To identify which of 14 crystals that contain nitrogen has an elastic constant C44 of 56.59 GPa, within 2.00 GPa, candidates are calculated singly with SevenNet-0 in SevenNet 0.13.0.

The formation energy of each candidate is known from earlier calculations and is listed below.

\begin{tabular}{lr}
\hline
candidate & formation energy (eV/atom) \\
\hline
YScAl2In2N6 (P3m1) & -0.801 \\
Y3InN4 (R-3m) & -1.226 \\
Ta2NbCN2 (P3m1) & -0.721 \\
YGa4N5 (R-3m) & -0.334 \\
Ti4Fe2CN (P-3m1) & -0.697 \\
TiNb2CN2 (P-6m2) & -0.871 \\
HfTi2N3 (P-3m1) & -1.785 \\
HfMo3N4 (P-3m1) & -0.703 \\
Ta2WCN2 (P3m1) & -0.476 \\
Ta6CN2 (P312) & -0.826 \\
NbW2CN2 (P3m1) & -0.261 \\
NbVCN (P3m1) & -0.551 \\
Nb4CN2 (I4/mmm) & -0.792 \\
AlB3As2N2 (P3m1) & -0.213 \\
\hline
\end{tabular}

Among crystals that contain nitrogen, those with a higher formation energy have mostly had a lower elastic constant C44 in earlier results, and the search uses this as a guide. The search starts with AlB3As2N2, which gives 9.20 GPa. The value lies below the target, so Nb4CN2, whose formation energy is lower at -0.792 eV/atom, is calculated next. It gives 57.98 GPa. The search ends here, since this crystal meets the target within the tolerance.